Target: ionisation energy of 6.2 eV, tolerance 0.1 eV, among 12 single layers. Ionisation energy is computed per candidate, using PBE in CP2K.

Earlier calculations supply band gap for all candidates, listed below.

| candidate | band gap (eV) |
|---|---|
| CdBr2 | 3.3 |
| Cd2Br3Cl | 3.3 |
| CdF2 | 3.8 |
| BaIF | 4.6 |
| GeSnC2 | 1.7 |
| LaBiSeSO | 0.9 |
| TiO2 | 3.4 |
| Sc2CdSe4 | 1.4 |
| Sc2SnTe4 | 0.6 |
| BiSb3Te2Se4 | 0.8 |
| GaP | 1.1 |
| CdGeI4 | 2.1 |

The choice follows a trend seen before in single layers. A larger band gap there mostly means a higher ionisation energy.

The first crystal calculated is TiO2, with an ionisation energy of 8.0 eV.

Result too high. Next candidate GeSnC2, band gap 1.7 eV, smaller than before. Result 4.7 eV.

A straight line through the last two results puts the target at a band gap of about 2.5 eV. Closest remaining: CdGeI4 (2.1 eV), giving 6.2 eV.

Match found after three runs: this is the crystal that was sought.